Question: which of 14 crystals that contain indium has a band gap of 3.0 eV, within 0.1 eV? Band gap was calculated one candidate at a time with PBE0 in PySCF. The input structures are PBEsol-relaxed.

The mean atomic mass of each candidate is already known:

```
candidate    structure  mean atomic mass (u)
AlIn2As3          P3m1                  80.2
In2SbAs          P-4m2                 106.6
InCuTe2          I-42d                 108.4
InBPN             P3m1                  42.7
In4Sb3As         P-43m                 112.4
ScInBN3           P3m1                  35.4
In3P2N            P3m1                  70.1
InN           wurtzite                  64.4
LiInO2        P6_3/mmc                  38.4
InBN2            P-4m2                  38.4
Al2InAs3          P3m1                  65.6
Al2InP3           Imm2                  43.6
In2SbP           P-4m2                  95.6
Al3InSb2As2      P-4m2                  73.6
```

For crystals that contain indium, previous results show a trend: higher mean atomic mass, mostly smaller band gap. The choice of candidates follows it.

The calculated band gap of InCuTe2, the first candidate, is 1.4 eV.

Too low, so next a crystal with a lower mean atomic mass: Al3InSb2As2 (73.6 u), which gives 2.3 eV.

Fitting a line through the last two results gives a mean atomic mass of roughly 46.5 u. Of the remaining crystals, Al2InP3 comes closest with 43.6 u, and gives 3.0 eV.

This crystal meets the target within the tolerance. Total: three runs.